The question here is at which pressure the density of CuAu2Sn3 (R-3c) reaches 10.76 g/cm³, within 0.02 g/cm³. We answer it with PBEsol calculations in GPAW 26.7.0. The available settings are 0, 1.5, 3 and 4.5 GPa, and no others can be run.

The first run, at 4.5 GPa, gives 11.06 g/cm³. We know that pressure raises the density. With the current value too high, that points toward 3 GPa, which comes out at 10.92 g/cm³. A linear estimate based on the last two runs lands at about 1.3 GPa. The run at the nearest setting, 1.5 GPa, gives 10.76 g/cm³. This is close enough to the target of 10.76 g/cm³, which ends the search after three runs.

For reference, this is the full list of runs, oldest first:

| pressure (GPa) | density (g/cm³) |
|---|---|
| 4.5 | 11.06 |
| 3 | 10.92 |
| 1.5 | 10.76 |